Which of the crystals that contain gallium meets the shear modulus requirement

We look for a crystal with a shear modulus of 52 GPa, within 3 GPa, among 12 crystals that contain gallium. Candidates are calculated one at a time with PBE, using VASP. From earlier calculations, the formation energy is already known for each candidate. The values are as follows.

| candidate | structure | formation energy (eV/atom) |
|---|---|---|
| GaP | wurtzite | -0.41 |
| GaInCdSe4 | I-4 | -0.60 |
| Ga2InBSb4 | P3m1 | 0.16 |
| AlGaAsP | I2_12_12_1 | -0.46 |
| Ga3BiAs2 | I-4m2 | -0.17 |
| Al2Ga3InN6 | P-4m2 | -0.64 |
| AlGa | R-3m | 0.03 |
| GaAlP2 | R3m | -0.52 |
| GaInSbP | Pmm2 | -0.16 |
| Al2GaInN4 | P-4m2 | -0.74 |
| ScGaIn2O6 | P-6m2 | -2.10 |
| AlGa3H12 | R-3m | 0.19 |

For crystals that contain gallium, earlier results indicate that the shear modulus is mostly lower where the formation energy is higher. The choice of candidates follows this trend.

1. First, Ga2InBSb4 is calculated, giving 26 GPa.
2. This is too low, so the next candidate has a lower formation energy: GaP, whose formation energy is -0.41 eV/atom. It gives 51 GPa.

The result lies within the tolerance, which makes this the crystal the search set out to find.